**Finding the share of Sr replaced by Ba that gives Sr2NbAlO6 (P4/mmm) the wanted density**

We seek the share of Sr replaced by Ba at which Sr2NbAlO6 (P4/mmm) attains a density of 6.394 g/cm³ to within 0.050 g/cm³, determining it through PBEsol calculations in the unnamed plane-wave code. In practice this question can only be addressed at 0, 25, 50, 75 and 100 %, since these are the only settings at which runs are possible.

A calculation at 50 % provides the starting value of 5.943 g/cm³. Being too low, the value calls for a second run to find the direction, and at 100 % this yields 6.423 g/cm³. This lies within the tolerance, and the search ended there. An interpolation between the runs places the exact value of 6.394 g/cm³ at about 97.0 %.